## Finding the biaxial strain in the (0001) plane that gives InBSbP (R3m) a chosen volume per atom

The question is which biaxial strain in the (0001) plane brings the volume per atom of InBSbP (R3m) to 21.171 Å³, within 0.080 Å³. Runs with r2SCAN+rVV10 in VASP are used to find it. Runs could be carried out at -1.5, 0, +1.5 and +3 % and at no other setting.

At +3 %, the result is 22.799 Å³. It is known that stretching a crystal usually gives it more volume. With the current value too high, this fixes the side on which the next setting lies. The run at 0 % gave 21.727 Å³. A straight line through the last two runs reaches the target at about -1.6 %. The nearest available setting is -1.5 %, which gives 21.201 Å³. This result lies within the tolerance, so the search ends here.